Calculations with r2SCAN in VASP were used to find the share of Ta replaced by Nb giving TaC (rock salt) a density of 11.86 g/cm³, within 0.30 g/cm³. The set of settings was fixed in advance at 0, 25, 50, 75 and 100 %, so runs could be made at these values only.

The search began at 25 %, which gave 12.71 g/cm³.

The result exceeded the target, but a single run gave no direction. A second run at 0 % gave 14.37 g/cm³.

The wrong way: a run on the other side, at 50 %, gave 11.05 g/cm³.

The search stopped here with no setting inside the tolerance. The target, 11.86 g/cm³, lay between the results of the adjacent settings 25 % and 50 %, and neither was within the tolerance. Of the two, 50 % was closer, with 11.05 g/cm³. A straight line between the results met the target at about 38 %.